Calculations with MACE-MPA-0 in MACE are used to identify which of 13 crystals of space group C2/m has a mean nearest-neighbour distance of 2.5287 Å, within 0.0400 Å. The candidates are treated one at a time.

The table below lists the candidates together with their mean atomic masses, which are already known.

```
candidate   mean atomic mass (u)
Al6Ag                       38.5
TaWC                       125.6
Al5Cu3Ru2                   52.8
Co3Pt2Si10                  56.5
Zr3MoC4                     52.2
Mg4SiSnO8                   26.6
Mg2MnB6                     18.7
Pb4Te3S                    155.5
Ti2Nb5                      80.0
TiPtSn2Se8                  92.7
CdSnO3                      55.8
Mn5CdSe6                    71.7
Sc3Ga2InN6                  39.4
```

The choice is guided by earlier results for crystals of space group C2/m, in which those with a higher mean atomic mass mostly also have a larger mean nearest-neighbour distance. For Mn5CdSe6, the first candidate, the calculated mean nearest-neighbour distance is 2.7086 Å. As the value exceeds the target, the next candidate is chosen with a lower mean atomic mass. This is Al5Cu3Ru2 (52.8 u), which yields 2.5145 Å. The search is complete, since this crystal meets the target, 2.5287 Å.